### Search over biaxial strain in the (0001) plane for a prescribed minimum direct gap of GaInP2 (P3m1)

At which biaxial strain in the (0001) plane does GaInP2 (P3m1) attain a minimum direct gap of 0.518 eV, within a tolerance of 0.010 eV? Calculations with WC+SOC in GPAW are used to answer this. The crystal structures used in these calculations had previously been relaxed with PBEsol. Runs can be carried out at -1.6, -0.8, 0, +0.8 and +1.6 % only.

At 0 %, the starting point, the calculation returns 0.579 eV. The target has been exceeded. A second point is needed to determine the direction, so a run at -1.6 % follows, giving 0.671 eV. From the last two points, a linear estimate puts the target at roughly +1.06 %. Using +0.8 %, the nearest available setting, the calculation gives 0.521 eV. The deviation from 0.518 eV is within the tolerance. The search is therefore complete after three runs.